### The volume per atom of Au (bcc) and the share of Au replaced by Na needed to hit the target

The question was what share of Au replaced by Na brings the volume per atom of Au (bcc) to 20.0 Å³, give or take 0.9 Å³. I searched for the answer with PBEsol in GPAW. Runs are possible only at 0, 25, 50, 75 and 100 %.

At 75 %, the first result was 23.7 Å³. Since the value was too high and one run says nothing about the direction, I checked 50 % too and found 20.2 Å³. That falls within the tolerance, so I did not need further runs. It took two runs in all.